## Search among crystals of space group I-4m2 that contain carbon for a set bulk modulus

The aim is to find which of 10 crystals of space group I-4m2 that contain carbon has a bulk modulus of 213 GPa, to within 5 GPa. The bulk modulus is calculated for one candidate at a time with PBEsol in the unnamed plane-wave code. Earlier calculations give the following formation energy for the candidates:

```
candidate  formation energy (eV/atom)
Nb4CN2                         -0.975
Ti2Mo2CN                       -0.679
ZrTi2WC4                       -0.696
WMoC                           -0.100
Si4PbC5                         0.179
Si4SnC5                         0.003
HfTaNb2C4                      -0.751
Si2GeSnC2                       0.442
TiTaNb2C4                      -0.754
NbVC                           -0.362
```

Earlier results for crystals of space group I-4m2 that contain carbon show that those with a higher formation energy mostly have a lower bulk modulus, which guides the choice of candidate.

The search starts with NbVC, which gives 204 GPa. The result falls short of the target, so a crystal with a lower formation energy is needed. Ti2Mo2CN, with -0.679 eV/atom, gives 207 GPa. As the result is too low, the search moves to a lower formation energy, choosing ZrTi2WC4 (-0.696 eV/atom). This gives 290 GPa. Search closed after three runs. On the evidence gathered, the wanted formation energy should lie between -0.696 eV/atom and -0.679 eV/atom. None of the candidates not yet calculated falls in that window. Of those calculated, Ti2Mo2CN came nearest, at 207 GPa.